**Adjusting pressure to reach a set mean nearest-neighbour distance for VMoSe3S (P3m1)**

Objective: a mean nearest-neighbour distance of 2.4542 Å ± 0.0007 Å for VMoSe3S (P3m1), reached by adjusting the pressure. Method: PBE+D3(BJ), run in VASP 6.6.1. Only 0, 1, 2 and 3 GPa are available as settings for the runs.

At 0 GPa, the first calculation yields 2.4595 Å.
Status: the value is too high. It is known that pressure usually brings the atoms closer together. Setting 1 GPa lies on the side this indicates, and its result is 2.4543 Å.
The search ends here, since the result is close enough to the target. Total: two runs.